**Search over strain along [001] under uniaxial stress for a prescribed volume per atom of NbS2Cl2 (C2/m)**

The aim here is to find the strain along [001] under uniaxial stress for which NbS2Cl2 (C2/m) has a volume per atom of 21.375 Å³, to within 0.020 Å³. Calculations were carried out with MACE at the MACE-MPA-0+D3(BJ) level. Runs are available at -3.6, -2.4, -1.2 and 0 % and at no other settings.

The first run, at -1.2 %, gives 21.531 Å³.

The value obtained so far is too high. Since stretching a crystal usually gives it more volume, the next run was made at -2.4 %, which gives 21.381 Å³.

This lies within the tolerance, and the search ends here.